I looked for the pressure that brings the lattice parameter b of TaAgW3 (Cm) to 4.581 Å, within 0.002 Å, using SevenNet-l3i5 in SevenNet. Runs are limited to 0, 2.5, 5 and 7.5 GPa, and no other settings are available.

The first run, at 0 GPa, gives 4.628 Å. As the value is too high and pressure usually shortens the lattice parameters, the search shifts to 5 GPa. That run gave 4.595 Å. Going by a straight line through the previous two points, the target should be near 7.1 GPa. At 7.5 GPa, the nearest setting on offer, the result is 4.581 Å. This one is inside the tolerance, which ends the search.